Calculations with MACE-MPA-0 in MACE 0.3.16, made one candidate at a time, are used to find which of 13 crystals of space group I-4 reaches a Debye temperature of 212 K, within 20 K. Earlier calculations already give the mean nearest-neighbour distance of each candidate, as the table below shows.

\begin{tabular}{lr}
\hline
candidate & mean nearest-neighbour distance (Å) \\
\hline
AlGa4N5 & 1.934 \\
Zn2GaPN4 & 1.803 \\
LiAgB2Se4 & 2.231 \\
Mg4BeSe5 & 2.437 \\
Zn2InPN4 & 1.836 \\
AlSbO4 & 1.793 \\
BaSrAu4O8 & 2.133 \\
AlAgSnTe4 & 2.705 \\
RbLaAu4O8 & 2.123 \\
Zn2AlPN4 & 1.796 \\
YTaSi2O8 & 1.752 \\
Ga4InSb5 & 2.704 \\
Si4SnC5 & 1.928 \\
\hline
\end{tabular}

Previous results for crystals of space group I-4 suggest a useful rule: where the mean nearest-neighbour distance is larger, the Debye temperature is mostly lower. The search makes use of this.

The first candidate is RbLaAu4O8, with a Debye temperature of 260 K. The last result is too high. Going to a larger mean nearest-neighbour distance means LiAgB2Se4, with 2.231 Å, and its result is 263 K. Here the rule of thumb fails: the value for LiAgB2Se4 moves away from the target, so the mean nearest-neighbour distance cannot be all that matters. The search carries on. Since the value is above the target, a crystal with a larger mean nearest-neighbour distance comes next. Mg4BeSe5, whose mean nearest-neighbour distance is 2.437 Å, yields 297 K. Contrary to the rule of thumb, Mg4BeSe5 takes us further from the target, a reminder that the mean nearest-neighbour distance is not the whole story. We carry on. To bring the value down, the next choice has a larger mean nearest-neighbour distance: Ga4InSb5, at 2.704 Å, giving 223 K. This is the crystal being sought, so the search ends here.